**Minimum direct gap among crystals that contain potassium**

Goal: among 10 crystals that contain potassium, find one with a minimum direct gap of 7.70 eV, within 0.20 eV. Minimum direct gap is calculated one candidate at a time with G0W0@PBE in VASP 6.6.1. The crystal structures used here had been relaxed with PBE. The table lists the known mean atomic mass of each candidate.

```json
[
  {"candidate": "RbKCl2", "structure": "P4/mmm", "mean atomic mass (u)": 48.87},
  {"candidate": "KNbO3", "structure": "cubic perovskite", "mean atomic mass (u)": 36.00},
  {"candidate": "KTlCl2", "structure": "P-3m1", "mean atomic mass (u)": 78.59},
  {"candidate": "KNaCl2", "structure": "R-3m", "mean atomic mass (u)": 33.25},
  {"candidate": "K6IBrO2", "structure": "P4/mmm", "mean atomic mass (u)": 47.34},
  {"candidate": "KBiTe2", "structure": "R-3m", "mean atomic mass (u)": 125.82},
  {"candidate": "KNaNbSbO6", "structure": "F-43m", "mean atomic mass (u)": 37.27},
  {"candidate": "K2Sn2O3", "structure": "R-3m", "mean atomic mass (u)": 51.94},
  {"candidate": "KBH4", "structure": "F-43m", "mean atomic mass (u)": 8.99},
  {"candidate": "KAuBr2", "structure": "P-3m1", "mean atomic mass (u)": 98.97}
]
```

Guide for the selection: in earlier results for crystals that contain potassium, mean atomic masses and minimum direct gaps mostly move in opposite directions.

1. First candidate: K2Sn2O3. Minimum direct gap: 2.00 eV.
2. Result too low. Next candidate KBH4, mean atomic mass 8.99 u, lower than before. Result 9.63 eV.
3. A straight line through the last two results puts the target at a mean atomic mass of about 19.85 u. Closest remaining: KNaCl2 (33.25 u), giving 7.75 eV.

Target met. This crystal ends the search after three runs.